Setting pressure to obtain a target minimum direct gap for BaZrAl2O6 (P4/mmm)

For BaZrAl2O6 (P4/mmm), the pressure was sought at which the minimum direct gap equalled 2.61 eV to within 0.01 eV. The runs used r2SCAN in GPAW. The set of settings at which runs could be made was restricted to 0, 5, 10 and 20 GPa.

At 5 GPa, the first run gave 2.54 eV. The result was too low. With only one point, the direction was unknown, so 0 GPa was tried next, and it gave 2.51 eV. The last two runs, joined by a straight line, pointed to about 16.7 GPa. At 20 GPa, the closest available setting, the result was 2.61 eV. This met the tolerance, and no further runs were needed. In total, three runs were made.